We look among 11 crystals of three elements for one whose band gap equals 0.58 eV to within 0.09 eV. Each candidate in turn receives an MS1 calculation in VASP.

Previous calculations provide the formation energy of all candidates, and the following table summarizes them.

```
candidate  structure  formation energy (eV/atom)
MgGeP2         I-42d                      −0.394
Al2RhIr      Heusler                      −1.123
BaZnO2          Cmcm                      −2.104
InAuTe2        I-42d                      −0.268
GePbAs2        I-42d                       0.120
Mg3BN3        P4/mmm                      −0.868
Sr3SiO          Imma                      −1.355
SiPbAs2        I-42d                       0.080
ZrTaC2         P-3m1                      −0.714
BeCd3S4        I-42m                      −0.747
SrAg2S2        P-3m1                      −0.910
```

The choice of the next candidate follows a trend seen in earlier results for crystals of three elements: a higher formation energy mostly comes with a smaller band gap.

For GePbAs2, our first candidate, the calculation yields 0.00 eV. The value lies below the target. We therefore choose InAuTe2, with a lower formation energy of −0.268 eV/atom, and obtain 0.00 eV. This result is too low, so we turn to a crystal with a lower formation energy: ZrTaC2, whose formation energy is −0.714 eV/atom. It gives 0.00 eV. We are below the target and move to Al2RhIr, whose formation energy of −1.123 eV/atom is lower. This gives 0.00 eV. Since the result falls short of the target, the next candidate has a lower formation energy. We take Sr3SiO (−1.355 eV/atom) and find 0.60 eV. The crystal therefore satisfies the condition, and the search stops here.